# Value of pressure giving a required lattice parameter a for MgNi4Ge (P-6m2)

Sought: the pressure at which MgNi4Ge (P-6m2) has a lattice parameter a of 3.9886 Å, within 0.0050 Å. Calculated with PET-OMat-S in UPET. The settings open to calculation are 0, 5, 10 and 15 GPa, and no others.

A first run at 0 GPa yields 4.0957 Å. The current value is too high. It is known that pressure usually shortens the lattice parameters. The next setting is therefore 10 GPa, giving 4.0190 Å. The last two runs, joined by a straight line, put the target at about 14.0 GPa. The run at 15 GPa, nearest available, gives 3.9873 Å. The result is within the tolerance, and the search stops.